The mean nearest-neighbour distance of BiSbO4 (C2/c) as a function of biaxial strain in the (001) plane: locating the target

This part of the work searches over biaxial strain in the (001) plane for BiSbO4 (C2/c) until its mean nearest-neighbour distance matches 2.013 Å to within 0.001 Å, using PBEsol calculations in VASP 6.6.1. For now, the set of settings we can run is limited to -1, 0, +1 and +2 %.

Starting from 0 %, we get 2.020 Å. So far the result is too high. Since stretching a crystal usually moves its atoms apart, we moved to −1 % next, and that gave 2.013 Å. We are now within the tolerance of the target, so no further runs are needed. In total the search took two runs.